Among 12 crystals that contain titanium, we looked for a formation energy of -0.941 eV/atom, within 0.060 eV/atom. The formation energy was computed with PET-OMAD-S in UPET 0.3.1 for one candidate at a time. For each candidate, the mean nearest-neighbour distance is known from earlier calculations, as shown in the following table.

\begin{tabular}{lrr}
\hline
candidate & structure & mean nearest-neighbour distance (Å) \\
\hline
Hf2TiN3 & C2/m & 2.17 \\
Ti2NbN2 & R3m & 2.10 \\
TiMo3 & Cmmm & 2.69 \\
TiTaCN & P3m1 & 2.19 \\
Ti4PdPt3Si3Sn & R3m & 2.53 \\
ZrTiV2Si4 & Pm & 2.46 \\
Ti2CuRu & P4/mmm & 2.63 \\
TiRu4Si3 & Im-3m & 2.54 \\
TiSb & P6\_3/mmc & 2.70 \\
TiZnPt2 & Heusler & 2.67 \\
Ti4Al3Si & Cmmm & 2.75 \\
Ti6AlInC2 & P4/mmm & 2.25 \\
\hline
\end{tabular}

Earlier results for crystals that contain titanium show that those with a larger mean nearest-neighbour distance mostly have a higher formation energy. We used this to guide the choice. The first candidate is Ti2NbN2. Its formation energy is -1.533 eV/atom. The result falls short of the target. Ti6AlInC2, with its larger mean nearest-neighbour distance of 2.25 Å, gives -0.640 eV/atom. A straight line through the last two results puts the target at a mean nearest-neighbour distance of about 2.20 Å. Of the remaining candidates, TiTaCN comes nearest (2.19 Å). It gives -0.952 eV/atom. This crystal meets the target of -0.941 eV/atom, and the search ends.